We had 12 crystals that contain indium and wanted one with a minimum direct gap of 2.80 eV, give or take 0.20 eV. Each candidate took its own PBE0@PBE calculation in GPAW, one after the other. The geometries came from an earlier relaxation with PBE.

This was the mean atomic mass we already knew for each candidate:

```
candidate      structure  mean atomic mass (u)
In2PbO4               Cc                  71.5
InBN2                R3m                  38.4
AlGaIn2S6             R3                  51.9
GaInO3                Cm                  46.5
Al2GaInSb4         P-4m2                  90.7
Al5InAs3P3            Cm                  47.3
InHgAsS3              Cc                  81.1
Na2AlInSi4O12         C2                  24.6
NbInO4              P2/c                  45.3
GaInN2                Cm                  53.1
In2Ge2O7            C2/m                  44.3
Zn2Al2GaInO8          Pm                  35.5
```

Earlier results for crystals that contain indium showed that those with a higher mean atomic mass mostly had a smaller minimum direct gap. We used that to guide the choice. We picked GaInO3 to start with, and it came out at 3.33 eV. With the result above the target, we chose GaInN2, which had a higher mean atomic mass at 53.1 u, and got 1.89 eV. The linear estimate from the last two results gave a mean atomic mass of about 48.9 u for the target. Nearest among the rest was Al5InAs3P3, at 47.3 u, with a result of 2.72 eV. This was the crystal we wanted, so we stopped there.